Finding the share of O replaced by Cl that gives TiVO4 (Cmmm) a chosen lattice parameter b

The question is this. At which share of O replaced by Cl does the lattice parameter b of TiVO4 (Cmmm) reach 6.3437 Å, within 0.0100 Å? We answer it with calculations using PET-OMat-S in UPET 0.3.1. The available settings are limited to 0, 6.25, 12.5 and 25 %. Other settings cannot be computed.

A first calculation at 25 % gives 6.3196 Å.

The opening run, at one extreme of the settings, fell short of the target. Because of this, only settings on one side are left. We try 12.5 % next and obtain 6.3456 Å.

The result lies within the tolerance, so no further runs are needed.

If we interpolate between the runs, 6.3437 Å is reached exactly at roughly 13.41 %.